This search looked among 12 crystals that contain manganese for one with a longitudinal speed of sound of 5.7 km/s, within 0.1 km/s. Candidates were calculated one after another using PET-OMat-S in UPET 0.3.1. For each candidate, the volume per atom from earlier calculations is given here.

| candidate | volume per atom (Å³) |
|---|---|
| MnCo2Pd (P4mm) | 12.63 |
| HfMn3Fe3Ge6 (P2) | 13.95 |
| MnGaCo2 (Heusler) | 11.52 |
| V2MnCoSb2 (R3m) | 16.49 |
| SrMn2O4 (I4_1/a) | 13.30 |
| MnWSeS (P3m1) | 15.83 |
| MnZn6 (Cmmm) | 15.33 |
| BaCaMn2O6 (Fm-3m) | 11.99 |
| Mn3AuIrMo3 (Pm) | 13.85 |
| Ti2VMn4W (R-3m) | 12.89 |
| MnFeNi9Pd (P4mm) | 11.43 |
| MnFeNiPd (Pmm2) | 13.08 |

For crystals that contain manganese, earlier results indicated that the longitudinal speed of sound is mostly lower where the volume per atom is larger. This was used to pick candidates. The first candidate was BaCaMn2O6, with a longitudinal speed of sound of 6.5 km/s. The result was above the target, and the next candidate was chosen with a larger volume per atom. This was Mn3AuIrMo3 (13.85 Å³), which gave 5.4 km/s. A linear estimate from the last two results placed the target near a volume per atom of 13.34 Å³. The closest remaining candidate was SrMn2O4, at 13.30 Å³, which gave 5.7 km/s. With this, the crystal matching 5.7 km/s had been found, after three runs.